### Crystals that contain sulfur with a given minimum direct gap

For 11 crystals that contain sulfur, the question is which one has a minimum direct gap of 1.76 eV within 0.08 eV. Runs use HSE06@PBE with GPAW 26.7.0, one crystal at a time. All crystal structures are those relaxed with PBEsol before the present runs.

Known values of mean atomic mass for all candidates:

| candidate | mean atomic mass (u) |
|---|---|
| Pb2P2S7 (C2) | 63.71 |
| ZnS (wurtzite) | 48.72 |
| NaAlS2 (I4_1/amd) | 28.52 |
| ZnH4SN2 (P2_1) | 16.19 |
| Cd2SeS (Pmc2_1) | 83.96 |
| ZrHf3S8 (Pmm2) | 73.60 |
| MgAlGa3CdS8 (R3m) | 44.95 |
| Mg3HgSeS3 (P3m1) | 56.08 |
| Mg3CdHgSe4S (Pm) | 73.39 |
| Cd2HgS3 (I-4m2) | 86.93 |
| MgCdS2 (P-4m2) | 50.21 |

The candidates are crystals that contain sulfur. Earlier results for crystals that contain sulfur indicate that a higher mean atomic mass mostly comes with a smaller minimum direct gap, and this guides which candidate is tried.

1. First candidate: Cd2HgS3, giving 1.43 eV.
2. The next candidate, Cd2SeS, has a lower mean atomic mass of 83.96 u and gives 1.74 eV.

This matches the target of 1.76 eV within the tolerance, so the crystal is the one looked for.